Finding the biaxial strain in the (001) plane that gives Nb2ReWS8 (Pmm2) a chosen mean nearest-neighbour distance

This section looks for the biaxial strain in the (001) plane at which the mean nearest-neighbour distance of Nb2ReWS8 (Pmm2) comes to 2.410 Å (to within 0.001 Å). The calculations use rev-vdW-DF2 in VASP. Calculations can be run only at the following settings: -3, -2, -1 and 0 %.

A first calculation at 0 % yields 2.419 Å. The current value is too high. It is known that stretching a crystal usually moves its atoms apart, so the appropriate next step is −1 %, for which the value is 2.418 Å. The last step went the right way but not far enough, so the next run is at −2 %, further on. It gives 2.414 Å. From the last two runs, a linear estimate places the target near −3.0 %. The run at −3 %, the nearest available, yields 2.410 Å. This is within the tolerance of the target, and the search is complete.